ZrHf4N5 (Immm): adjusting share of N replaced by C to reach a target lattice parameter c

The aim is to find the share of N replaced by C at which ZrHf4N5 (Immm) has a lattice parameter c of 16.423 Å, to within 0.020 Å. The runs use PET-MAD-S 1.6 in UPET 0.3.1. Only the settings 0, 20, 80 and 100 % are available, so the search is limited to these values.

First setting: 0 %. Result: 16.083 Å. The value from the first run, made at the extreme setting, is too low. With only one direction left, we take 20 % next. The result is 16.192 Å. A linear estimate based on the last two runs gives 62 %. Next is 80 %, the closest available setting, with a result of 16.427 Å. The result matches the target within the tolerance, so we stop here.